This section looks for the biaxial strain in the (0001) plane at which the minimum direct gap of GaAlN2 (P3m1) comes to 2.738 eV (to within 0.030 eV). The calculations use PBE in CP2K. All structures had first been relaxed with PBEsol, and the calculations were then done on them. Only the settings 0, +1.5, +3 and +4.5 % are available for calculation.

A first calculation at 0 % yields 2.828 eV.

With the first setting already at the limit of the range and its result too high, every remaining candidate lies on one side. Next in line is +1.5 %, with a result of 2.751 eV. Since this is close enough to 2.738 eV, the search ends at this point.